Screening sheets that contain bismuth by ionisation energy

Which of 13 sheets that contain bismuth has an ionisation energy of 5.1 eV, within 0.1 eV? We calculate the ionisation energy for one candidate at a time with PBE+D3(BJ) in Quantum ESPRESSO 7.5.

Known values of the mean nearest-neighbour distance from earlier calculations are given for all candidates in the table below.

<table>
<tr><th>candidate</th><th>form</th><th>mean nearest-neighbour distance (Å)</th></tr>
<tr><td>InBiSe3</td><td>single layer</td><td>2.7707</td></tr>
<tr><td>Bi2Se2S</td><td>parallel, Se over Se</td><td>2.8726</td></tr>
<tr><td>BiSbTe2S</td><td>2 layers</td><td>2.9630</td></tr>
<tr><td>BiClO</td><td>3 layers</td><td>2.5778</td></tr>
<tr><td>Al2Cu2Bi2S3Cl8</td><td>single layer</td><td>2.2336</td></tr>
<tr><td>Bi2Te2Se</td><td>2 layers</td><td>3.0518</td></tr>
<tr><td>Bi2Se3</td><td>single layer</td><td>2.9007</td></tr>
<tr><td>BiSb3Te6</td><td>2 layers</td><td>3.0244</td></tr>
<tr><td>BiBr3</td><td>single layer</td><td>2.8887</td></tr>
<tr><td>CdBiClO2</td><td>single layer</td><td>2.2315</td></tr>
<tr><td>BiSbS2I2</td><td>single layer</td><td>2.7532</td></tr>
<tr><td>LaBiS2O</td><td>2 layers</td><td>2.5169</td></tr>
<tr><td>BiIO</td><td>3 layers</td><td>2.6925</td></tr>
</table>

The search is guided by earlier results for sheets that contain bismuth: where the mean nearest-neighbour distance is larger, the ionisation energy is mostly lower.

1. For BiClO, the first candidate, the calculation gives 7.5 eV.
2. The result exceeds the target. We pick a crystal with a larger mean nearest-neighbour distance, Bi2Te2Se at 3.0518 Å, and obtain 5.1 eV.

This is the crystal the search was looking for.